# On the biaxial strain in the (001) plane required for a prescribed density of AlHO2 (Pmn2_1)

At which biaxial strain in the (001) plane does the density of AlHO2 (Pmn2_1) come to 3.33 g/cm³, within 0.01 g/cm³? This is determined from PBE+D3(BJ) calculations carried out in GPAW. Runs can be performed at -1.5, 0, +1.5 and +3 % and at no other settings.

At +1.5 %, the first calculation yields 3.40 g/cm³. The current value is too high. It is known that stretching a crystal usually lowers its density. The search therefore moves to +3 %, which yields 3.32 g/cm³. This value meets the target of 3.33 g/cm³ within the tolerance, and no further run is needed.